We look for a change in volume per atom of 0.9 %, within 0.1 %, among 11 point defects in crystals that contain cadmium, calculating one candidate at a time with MACE-MPA-0 in MACE 0.3.16. From earlier calculations we already know the distance to the site's neighbours for each candidate:

| candidate | crystal structure | defect | mean distance to neighbours (Å) |
|---|---|---|---|
| Cd3Hg3Te2SeS3 | P31m | Al-doped, cell of 36 atoms | 2.516 |
| Zn2CdO3 | P3m1 | Al-doped, cell of 24 atoms | 1.798 |
| ZnCd4Se2S3 | R3m | P-doped, cell of 30 atoms | 2.504 |
| CdHgTeS | P-4m2 | 25% Ga | 2.543 |
| Zn2Cd2HgS5 | R3m | Cu-doped, cell of 40 atoms | 2.392 |
| Zn3Cd3SeS5 | P3m1 | Br-doped, cell of 36 atoms | 2.858 |
| Mg2Cd2Te3Se | C2 | 5.56% Sb | 2.762 |
| Cd5SeS4 | R3m | As-doped, cell of 30 atoms | 2.610 |
| CdS | wurtzite | Br-doped, +0.75% biaxial strain in the (0001) plane, cell of 36 atoms | 2.902 |
| Al7Cd | P2/m | 2.38% Zn | 2.878 |
| ZnCdGeSnO6 | R3 | Sb-doped, cell of 40 atoms | 2.031 |

Earlier results for point defects in crystals that contain cadmium show that those with a larger distance to the site's neighbours mostly have a larger change in volume per atom. We use this to guide the choice. We start with Al-doped Cd3Hg3Te2SeS3. Its change in volume per atom comes out as −0.8 %. Too low. We pick a crystal with a larger distance to the site's neighbours, Br-doped CdS (2.902 Å), and get 0.9 %. That meets the target: Br-doped CdS gives 0.9 %. The search took two runs.